Selecting a crystal by bulk modulus from a set of crystals of three elements

Using PBE calculations in VASP, one crystal at a time, we look among 14 crystals of three elements for a bulk modulus of 172 GPa, within 6 GPa.

The table below lists, for each candidate, the mean nearest-neighbour distance obtained in earlier calculations.

| candidate | structure | mean nearest-neighbour distance (Å) |
|---|---|---|
| Sc2CdS4 | I-4 | 2.47 |
| YNiSb | half-Heusler | 2.76 |
| CuAg2Sn | Pmmn | 2.89 |
| ZnCdO2 | P-4m2 | 2.07 |
| GaAlP2 | P3m1 | 2.38 |
| MgHfO3 | R-3 | 2.04 |
| ZnSiN2 | R3m | 1.79 |
| Ga2HgTe4 | I-4 | 2.70 |
| ZrHfGe2 | P4/mmm | 2.73 |
| Cs2IF | R-3m | 3.35 |
| Li2AgSb | Cmcm | 2.79 |
| BeHgS2 | P4/mmm | 2.58 |
| Li2MgHg | P4/mmm | 2.98 |
| Ti4C3N | Pm-3m | 2.16 |

For crystals of three elements, earlier results indicate that mean nearest-neighbour distance and bulk modulus mostly run against each other. A larger mean nearest-neighbour distance tends to mean a smaller value of bulk modulus, and we let this steer the search.

We start with GaAlP2, for which the calculation gives 80 GPa.

That falls short, so we pick a candidate with a smaller mean nearest-neighbour distance, namely ZnSiN2 (1.79 Å), which yields 168 GPa.

With this result the search ends, since the crystal matches the target of 172 GPa.